### Which of the crystals that contain nitrogen has the desired mean nearest-neighbour distance?

Which of the 14 crystals that contain nitrogen has a mean nearest-neighbour distance within 0.02 Å of 1.99 Å? I calculated the candidates in turn with HSE06, using VASP.

The mean atomic mass of each candidate is already known and is listed below.

```
candidate   structure  mean atomic mass (u)
B4AsN3          P-43m                 20.02
CaNbNO2          P4mm                 35.80
Sc2GaInN4        P4mm                 41.31
BaZrN2         P4/nmm                 64.14
Na2PC2N          Pmm2                 19.16
Ga3BN4          P-43m                 34.50
Si3CN4             Pm                 19.04
Al5Ga3P4N4         P1                 32.75
ScBN2             R3m                 20.95
Al4GaAs3N2      I-4m2                 43.04
Sc2GaInN4        P2/m                 41.31
Mg3PN           Pm-3m                 23.58
MgWN2        P6_3/mmc                 59.04
GaBN2            P3m1                 27.14
```

As a guide, earlier results for crystals that contain nitrogen suggest that a higher mean atomic mass usually goes with a larger mean nearest-neighbour distance, and candidates are chosen on that basis.

Starting with Sc2GaInN4 (P2/m), the result is 2.22 Å. That is too high, so the next candidate should have a lower mean atomic mass: GaBN2, at 27.14 u. It gave 1.65 Å. A linear estimate from the last two points places the target near a mean atomic mass of 35.59 u. The closest remaining candidate is CaNbNO2, at 35.80 u, which yielded 2.00 Å. That matches the target of 1.99 Å, so this crystal is the one looked for.